## Among films that contain tungsten, one crystal with the wanted surface energy

Calculations with PBEsol in Quantum ESPRESSO are made for one candidate after another, to find which of 15 films that contain tungsten has a surface energy of 1.363 J/m² within 0.090 J/m². Earlier calculations give the mean nearest-neighbour distance of each candidate, listed below.

| candidate | crystal structure | film | mean nearest-neighbour distance (Å) |
|---|---|---|---|
| WMo2N3(11-20) | P-6m2 | 4.3 Å | 2.0671 |
| HfTiW2O8(010) | Cmmm | 3.4 Å | 1.9409 |
| WMoN2(11-20) | P-6m2 | 7.1 Å | 2.1019 |
| NbW2Mo(010) | Cmm2 | 9.0 Å | 2.6916 |
| NbW4(110) | I4/mmm | 4.5 Å | 2.5820 |
| ZrWN2(11-20) | P-6m2 | 5.5 Å | 2.0970 |
| ZrCu2WO6(11-20) | R-3 | 7.8 Å | 1.8672 |
| ZrWC2(11-20) | P-6m2 | 6.1 Å | 2.0798 |
| AgW3(010) | Cmmm | 6.6 Å | 2.6720 |
| Cs2WCl6(110) | Fm-3m | 14.3 Å | 2.6189 |
| TiW3(010) | Cmmm | 6.7 Å | 2.6855 |
| IrWO4(100) | P-42_1m | 4.6 Å | 1.8813 |
| Hf2W2N5(010) | C2/m | 6.4 Å | 2.0504 |
| W3Mo2(010) | Fmmm | 4.4 Å | 2.5645 |
| W2Mo3(100) | C2/m | 19.2 Å | 2.6439 |

Earlier results for films that contain tungsten show that those with a larger mean nearest-neighbour distance mostly have a higher surface energy. This guides the choice of candidates.

First, W3Mo2(010) is calculated, giving 3.284 J/m². This is too high, so a crystal with a smaller mean nearest-neighbour distance is taken next: HfTiW2O8(010), whose mean nearest-neighbour distance is 1.9409 Å. It gives 1.359 J/m². This lies within the tolerance of the target, and the crystal is the one looked for. The search ends after two runs.